# Screening of crystals of space group R3m for a chosen minimum optical phonon frequency

Here the question is which of 12 crystals of space group R3m reaches a minimum optical phonon frequency of 46.15 cm⁻¹ within 5.00 cm⁻¹, answered by calculating one candidate at a time with PBEsol in GPAW 26.7.0.

For reference, the table below lists the volume per atom of all candidates, taken from earlier calculations.

```
candidate,volume per atom (Å³)
Li3GaIn,16.7
GaCuTeS,22.4
AlBN2,8.2
ScInN2,14.8
GaInSbAs,28.5
ZnSiN2,10.5
MnInH3,8.0
TaGeC2,13.1
BeGeAs2,19.7
Al2TeC,19.0
BeCdSeS,20.6
AlBSb2,23.2
```

For crystals of space group R3m, earlier results indicate that the minimum optical phonon frequency is mostly lower where the volume per atom is larger. This relation was used to choose candidates.

The first candidate is ScInN2, with a calculated minimum optical phonon frequency of 106.24 cm⁻¹. The value lies above the target. The search therefore moves to BeCdSeS, whose volume per atom of 20.6 Å³ is larger, and obtains 64.35 cm⁻¹. A straight line through the last two results puts the target at a volume per atom of about 23.1 Å³. Of the remaining candidates, AlBSb2 comes nearest (23.2 Å³) and gives 55.55 cm⁻¹. As the value is above the target, GaInSbAs is chosen next for its larger volume per atom of 28.5 Å³, and it gives 41.33 cm⁻¹. This matches 46.15 cm⁻¹ within the tolerance, and the search ends with this crystal.